Calculations with G0W0@PBEsol in VASP were used to find at which biaxial strain in the (0001) plane the minimum direct gap of BaTiO3 (R3m) came to 4.90 eV, within 0.03 eV. The crystal structures had been relaxed beforehand with PBE. The available settings were limited to -2, -1, 0, +1 and +2 %, and no runs were made at other values.

A first calculation at 0 % yielded 4.69 eV. The result fell short of the target, but one run alone did not indicate the direction. A second run at +1 % gave 4.80 eV. A linear estimate from the last two runs gave about +1.9 %, and the calculation was therefore made at +2 %, the nearest setting, yielding 4.91 eV. With this value inside the tolerance, the search was complete after three runs.

All runs were recorded in the table below, in the order in which they were carried out.

| strain (%) | minimum direct gap (eV) |
|---|---|
| 0 | 4.69 |
| 1 | 4.80 |
| 2 | 4.91 |